The question here: at what thickness of a film with (11-20) faces does the surface energy of Si3C (P3m1) reach 0.634 J/m², within 0.020 J/m²? We answer it with PBEsol calculations in VASP. In this set of calculations, runs are possible at 5, 6.7, 8.4 and 10.1 Å and nowhere in between.

A first run at 5 Å comes out at 1.049 J/m². We started at the edge of the range and landed too high. From here the search can only go one way, so we try 6.7 Å. This gives 0.803 J/m².

Closer, but short of the target, so the next run is at 8.4 Å, a bit further. Result: 0.736 J/m². The direction was right, but we are not there yet. At 10.1 Å, further on, we get 0.636 J/m². That meets the target, so we stop after four runs.